The question was at which share of Sn replaced by Pb the density of SnTe (rock salt) came to 7.29 g/cm³, within 0.08 g/cm³. This was answered by r2SCAN+rVV10 calculations in the unnamed plane-wave code. Only the settings 0, 25, 50, 75 and 100 % were available for runs.

Started at 25 %. Result: 6.89 g/cm³. Too low. With only one point the direction was not known, so a second run followed at 75 %, giving 7.72 g/cm³. From a straight line through the last two points, the target lay at about 49 %. At 50 %, the nearest available setting, the result was 7.31 g/cm³. The result lay within the tolerance, so the search stopped there.